### Adjusting the biaxial strain in the (11-20) plane to set the mean nearest-neighbour distance of Al3SbAs2 (P3m1)

We seek the biaxial strain in the (11-20) plane at which Al3SbAs2 (P3m1) has a mean nearest-neighbour distance of 2.431 Å, to within 0.003 Å, and determine it with PET-OMat-S+D3(BJ) calculations in UPET. Calculations are available only at the following settings: -4.5, -3, -1.5 and 0 %.

We begin at 0 % and obtain 2.488 Å. It helps here to recall that stretching a crystal usually moves its atoms apart. The value obtained so far is too high, so the next run uses -3 %, on the side this indicates, and yields 2.446 Å. A straight line through the last two runs reaches the target at about -4.1 %. The nearest setting available is -4.5 %, which gives 2.429 Å. The target of 2.431 Å is thus met within the tolerance, and the search ends.